We are looking among 12 films that contain titanium for one with a density of states near the Fermi level of 0.82 states/eV per atom, give or take 0.04 states/eV per atom. Each candidate is calculated separately with PBEsol in VASP. We already have the mean nearest-neighbour distance for all candidates from earlier calculations. Here they are.

| candidate | crystal structure | film | mean nearest-neighbour distance (Å) |
|---|---|---|---|
| Zr2HfTiN2(010) | Amm2 | 15.2 Å | 2.16 |
| Ti2Ni2SiGe(100) | Pmn2_1 | 7.3 Å | 2.36 |
| TiAl3NiPt(010) | Amm2 | 3.9 Å | 2.50 |
| Ti2N(001) | I4_1/amd | 6.6 Å | 2.03 |
| Ti4CuAg(110) | P4/mmm | 6.2 Å | 2.66 |
| HfTiSi4(001) | – | 8 Å, Hf at the surface | 2.56 |
| Ti2Rh2BiAs(110) | – | 8 Å, Bi at the surface | 2.50 |
| Ti3Ta2(0001) | – | 12 Å, Ta at the surface | 2.84 |
| Ti2SiGe(010) | P-6m2 | 5.2 Å | 2.51 |
| TiW2(0001) | CdI2 type | 11.0 Å | 2.60 |
| HfTi3(0001) | – | 9 Å, Hf at the surface | 2.75 |
| TiCuSi(001) | – | 9 Å, Si at the surface | 2.53 |

In earlier results for films that contain titanium, the density of states near the Fermi level was mostly higher where the mean nearest-neighbour distance was larger. This tells us which candidate to try next. For TiW2(0001), the first candidate, the density of states near the Fermi level is 1.14 states/eV per atom. Since that is too high, we choose Ti2Ni2SiGe(100), with a smaller mean nearest-neighbour distance of 2.36 Å, and obtain 1.03 states/eV per atom. Too high. We move to a smaller mean nearest-neighbour distance and take Zr2HfTiN2(010), with 2.16 Å, which gives 0.75 states/eV per atom. After three runs, the picture is this: the rule points to a mean nearest-neighbour distance somewhere from 2.16 Å to 2.36 Å, and we have no untried candidate inside that range. The nearest result came from Zr2HfTiN2(010), with 0.75 states/eV per atom.